### Tuning the lattice parameter a of PbSb2O6 (P-31m) through the pressure

The task was to set the pressure so that PbSb2O6 (P-31m) had a lattice parameter a of 5.286 Å, within 0.002 Å. Calculations with r2SCAN in VASP answered it. Runs were possible only at 0, 2.5, 5 and 7.5 GPa.

The search began at 7.5 GPa, which gave 5.274 Å. We had a value that was too low. The physics was clear: pressure usually shortens the lattice parameters. So 2.5 GPa came next. Its result was 5.300 Å. A straight line through the last two runs reached the target at about 5.2 GPa. The nearest available setting was 5 GPa. It gave 5.286 Å. That met the tolerance. The search was over after three runs.